Target: a volume per atom of 13.435 Å³ for CoNi4Si10 (Immm), within 0.030 Å³, reached by adjusting the biaxial strain in the (001) plane. Method: PET-OMat-S, in UPET. The possible settings for a run are limited to -2.4, -1.2, 0, +1.2 and +2.4 %, so the answer has to be found among these values.

A first calculation at -2.4 % returns 12.822 Å³. The present result is too low, and stretching a crystal usually gives it more volume. This points to 0 % as the next setting. There the value comes out at 13.143 Å³. From the last two results a linear estimate of +2.2 % follows. The nearest available setting to this is +2.4 %, which gives 13.454 Å³. The result lies close enough to the target of 13.435 Å³, and the search stops after three runs.